### Choosing the biaxial strain in the (0001) plane that gives AlBN2 (P3m1) a target band gap

The biaxial strain in the (0001) plane is varied until the band gap of AlBN2 (P3m1) lies within 0.02 eV of 6.43 eV. The band gap is obtained with PBE0 in PySCF 2.15.1. The structures were not relaxed with the method used here but with PBEsol. Only the settings -0.75, 0, +0.75 and +1.5 % are available for calculation.

A first calculation at 0 % gives 6.24 eV. The value lies too low. To find which way to go, the next run is at +0.75 %, and it gives 6.34 eV. A straight line through the last two runs reaches the target at about +1.43 %. The nearest available setting is +1.5 %, which gives 6.44 eV. This is within the tolerance. The search is complete.

All runs described above are collected in the following table in chronological order.

| strain (%) | band gap (eV) |
|---|---|
| 0 | 6.24 |
| 0.75 | 6.34 |
| 1.5 | 6.44 |